**Minimum direct gap of GaBP2 (P3m1) as a function of biaxial strain in the (0001) plane**

Goal: find the biaxial strain in the (0001) plane at which GaBP2 (P3m1) has a minimum direct gap of 1.753 eV, within 0.010 eV. We use G0W0@PBEsol calculations in VASP 6.6.1. The structures used here come from an earlier relaxation with PBEsol. Values are available at -0.5, 0, +0.5 and +1 %. Other settings have no entries.

The first run, at 0 %, gives 1.734 eV. The result is below the target. A second run at +0.5 % shows the direction. It gives 1.682 eV.

Going the other way, the next run is at -0.5 %. It gives 1.788 eV. No setting meets the target. -0.5 % and 0 % are neighbours, and the target of 1.753 eV lies between their results. Neither result is within the tolerance. The closest is 0 %, with 1.734 eV. A straight line between the two results reaches 1.753 eV at about -0.18 %.